PET-MAD-S 1.6 calculations in UPET locate the biaxial strain in the (001) plane that gives AlCuAs2P2 (C2) a volume per atom of 18.86 Å³, within 0.03 Å³. The available runs cover -1.5, -1, -0.5 and 0 % and no settings in between.

We start at −1.5 % and obtain 18.77 Å³. The current result is too low, and stretching a crystal usually gives it more volume. The search therefore tries −0.5 % next and obtains 19.08 Å³. A linear estimate from the last two results points to roughly −1.21 %, so the next run goes to −1 %, the closest available setting, and returns 18.92 Å³. The available settings do not include one that hits the target. Settings −1.5 % and −1 % are adjacent and their results enclose 18.86 Å³, but both miss the tolerance. Setting −1 % gives the closer value, 18.92 Å³. A straight line through the two results crosses the target at about −1.20 %.

The table below lists every run described above, in the order we made them.

```
strain (%)  volume per atom (Å³)
−1.5                       18.77
−0.5                       19.08
−1                         18.92
```